Calculations with PBEsol in VASP were run to find the biaxial strain in the (010) plane that brings the volume per atom of Zr2TiGeO8 (Cm) to 12.436 Å³, within 0.030 Å³. Runs are restricted to -3.6, -2.4, -1.2 and 0 %, and no intermediate settings can be computed.

A first run at 0 % results in 12.956 Å³. Because stretching a crystal usually gives it more volume, a value that is too high calls for a move toward -1.2 %. The run there gives 12.780 Å³. Drawing a straight line through the last two results puts the target near -3.5 %, so the next run is at -3.6 %. It gives 12.434 Å³. This lies within the tolerance, and the search ends here.